For SiO2 (P3_221), the in-plane stress should reach -1.90 GPa, within 0.20 GPa. The task is to find the biaxial strain in the (0001) plane at which this happens. Each run is a PET-OMAD-S+D3(BJ) calculation in UPET. Runs are possible only at the following settings: -2, -1, +1 and +2 %.

A first run is made at +1 %. It gives 0.79 GPa. So far the result is too high. Since more stretching needs more tensile stress, the next setting should be -1 %. The run with -1 % gives -0.84 GPa. I drew a straight line through the last two results. It meets the target at about -2.3 %. The nearest setting is -2 %, which gives -1.78 GPa. This result is within the tolerance of the target. The search ends here.